## The Drude plasma energy of TiH2 (fluorite) as a function of pressure: search for the target value

The pressure at which the Drude plasma energy of TiH2 (fluorite) reaches 3.06 eV within 0.01 eV is sought. It is determined by r2SCAN calculations with the unnamed plane-wave code. Prior to these calculations, the structures had been relaxed with PBEsol. The settings available for runs are limited to 0, 2, 4 and 6 GPa.

At 0 GPa, a value of 3.00 eV is obtained.

The opening run at the outermost setting gave too low a value. The search was accordingly continued on the only side left, with 4 GPa, for which 3.06 eV was obtained. Since the target is reached within the tolerance, the search is complete.